# Determination of the biaxial strain in the (111) plane that yields a prescribed density in KTaO3 (cubic perovskite)

The biaxial strain in the (111) plane at which the density of KTaO3 (cubic perovskite) reaches 6.80 g/cm³, within 0.01 g/cm³, is sought here by calculations with PBE in CP2K. The settings considered here are restricted to 0, +0.8, +1.6 and +2.4 %.

An initial run is made at 0 % and results in 6.94 g/cm³.
It is known that stretching a crystal usually lowers its density. With the current value too high, the calculation was therefore repeated at +0.8 %, which yielded 6.87 g/cm³.
From a straight line through the two most recent results, the target is expected at about +1.60 %. The run is made at +1.6 %, the nearest available setting, and gives 6.80 g/cm³.
The target is thus reached within the tolerance, and the search was completed after three runs.